In this part I wanted to find out at which biaxial strain in the (001) plane the minimum direct gap of GaAlN2 (P-4m2) reaches 4.067 eV, within 0.010 eV. To answer this I ran calculations with HSE06@PBE in GPAW. The crystal structures used here had already been relaxed with PBEsol. The settings available to me were -2, -1, 0, +1 and +2 %, and no others.

For a starting point I chose -2 %. This gave 4.280 eV.

Since I had started at one end of the range and the result was too high, I could only move in one direction. I chose -1 % next, and it gave 4.230 eV.

I drew a straight line through my last two results, which crosses the target near +2.3 %. The nearest setting available was +2 %, giving 4.072 eV.

Because this result is within the tolerance of the target, I did not need any further runs.

Here are all the runs described above, in the order in which I carried them out.

```
strain (%)  minimum direct gap (eV)
-2                            4.280
-1                            4.230
2                             4.072
```